**Locating the strain along [001] under uniaxial stress that gives TiTaRu2 (P4/mmm) a chosen Fermi velocity**

For TiTaRu2 (P4/mmm), the question is which strain along [001] under uniaxial stress gives a Fermi velocity of 3.31 ×10⁵ m/s, to within 0.02 ×10⁵ m/s. It is answered with PBE calculations in SIESTA 5.4.2. The choice of setting is confined to -1, 0, +1 and +2 %.

A first run at 0 % yields 3.00 ×10⁵ m/s. As the value is too low and the direction is not yet known, the next run is at +1 %. It yields 3.18 ×10⁵ m/s.

The straight line through the two most recent runs meets the target at about +1.7 %. At +2 %, the nearest setting, the result is 3.30 ×10⁵ m/s. That meets the target of 3.31 ×10⁵ m/s within the tolerance, and the search stops after three runs.